Finding the share of Nb replaced by Ta that gives Nb3B2 (P4/mbm) a target formation energy

This search asks at which share of Nb replaced by Ta the formation energy of Nb3B2 (P4/mbm) reaches −0.6463 eV/atom, within 0.0003 eV/atom. PET-OMat-S calculations in UPET answer it. A run is possible at 0, 33.3, 66.7, 83.3 and 100 %, and at no setting in between or beyond.

The first run, at 83.3 %, gives −0.6568 eV/atom. Since the value is too low and one run gives no direction, the next run goes to 33.3 %. It returns −0.6461 eV/atom. With this result inside the tolerance, the search is complete. Interpolating between runs puts exactly −0.6463 eV/atom at about 34.2 %.